The question is which strain along [1-100] under uniaxial stress brings the volume per atom of MgSiO3 (R3c) to 8.586 Å³, within 0.005 Å³. It is answered by MACE-MPA-0 calculations carried out with MACE 0.3.16. Runs are available at -2.4, -1.6, -0.8 and 0 % and at no intermediate or further settings.

The first calculation is done at 0 % and gives 8.651 Å³.

Because stretching a crystal usually gives it more volume, a value that is too high indicates which side to search. The next setting was -1.6 %, and the result was 8.585 Å³.

This meets the target within the tolerance. The search stops here, with two runs made in total.